Screening crystals of 5 elements for a target formation energy

The question is which of 9 crystals of 5 elements reaches a formation energy of −0.484 eV/atom, within 0.100 eV/atom. Candidates are calculated one after another using PBE in GPAW.

The mean atomic mass is already known for every candidate and is listed below.

```
candidate      structure  mean atomic mass (u)
ScAlGaInS6            R3                  44.9
Ca3Zn6Bi2As3P       P31m                  79.1
CsKBa4As2Br4        Imm2                  99.2
SrZrHfSnO6           R3m                  57.2
SrCaHfTiO6         F-43m                  45.0
HfSi2GeN4O2           P1                  39.5
AlGaIn2Sb3As          Cm                  95.8
Ni3CuAg3AuSn4       P2/m                 102.9
Ti4Ta2NbVSi8        Cmmm                  57.6
```

Among crystals of 5 elements, a higher mean atomic mass has mostly gone with a higher formation energy in earlier results, so that guides which candidate to try.

A first calculation for Ni3CuAg3AuSn4 gives −0.006 eV/atom. Since the value is too high, AlGaIn2Sb3As is tried next for its lower mean atomic mass of 95.8 u. It gives −0.149 eV/atom. Linear estimate from the last two results: a mean atomic mass of about 79.2 u. Next is Ca3Zn6Bi2As3P (79.1 u), the closest left, with −0.508 eV/atom. Close enough to −0.484 eV/atom, so this crystal is the one looked for.